For Si (diamond), we vary the share of Si replaced by Sn and calculate the longitudinal speed of sound with MACE-MPA-0 in MACE until it meets 3.36 km/s, within 0.10 km/s. For this question, the workflow performs runs at 0, 12.5, 50, 75 and 100 % and at no intermediate setting.

At 0 %, the first calculation yields 8.16 km/s.
An extreme setting gives the first value, and that value is too high. The search therefore continues on the one remaining side with 12.5 %, which returns 6.75 km/s.
From a linear estimate on the last two points, the target lies at about 43 %. The run at the nearest setting, 50 %, gives 4.84 km/s.
A straight line through the two latest results meets the target near 79 %, so the next run uses 75 % and returns 3.62 km/s.
Continuing in the same direction, we run at 100 %, which returns 3.03 km/s.
Between 75 % and 100 % there is no further setting, and the target of 3.36 km/s sits between their results. Neither is within the tolerance. The search reports 75 % as the closest, at 3.62 km/s, and estimates by a straight line that the target lies near 86 %.